This section asks which of 16 crystals of space group Cm reaches a minimum direct gap of 2.1 eV, to within 0.1 eV. Candidates are calculated one by one with PBEsol in Quantum ESPRESSO.

The table below lists the formation energy for each candidate. The values come from earlier calculations.

```
candidate    formation energy (eV/atom)
Hg3PbTe2Se2                      -0.143
MgZnCd2S4                        -0.858
ZrHfN2O                          -2.279
Zn2Al3GaO8                       -2.326
Zn4Hg4Se3S5                      -0.446
Cd4Te3S                          -0.401
HfTiW2N4O4                       -1.699
Al6GaSbAs6                       -0.361
Cd2SeS                           -0.587
In7AsP6                          -0.205
RbGeI2Br                         -1.039
GaIn4BN6                         -0.228
AlGaIn4P6                        -0.286
Mg4TeSeS2                        -1.189
Li7AgO4                          -1.569
Cs4N3Cl3                         -0.935
```

Among crystals of space group Cm, a higher formation energy mostly goes with a smaller minimum direct gap, as earlier results show. The search uses this to choose the next candidate. The first calculation is for Cd2SeS. It yields a minimum direct gap of 0.7 eV. A result that is too low calls for a lower formation energy. The candidate HfTiW2N4O4 has -1.699 eV/atom. It yields 1.3 eV. Since the result is too low, Zn2Al3GaO8 is chosen next for its lower formation energy of -2.326 eV/atom. It yields 2.3 eV. Line through the last two results: formation energy ≈ -2.201 eV/atom. Nearest candidate left is ZrHfN2O at -2.279 eV/atom. It gives 2.0 eV. The result meets the target of 2.1 eV within the tolerance. This crystal is the one sought, and the search ends after four runs.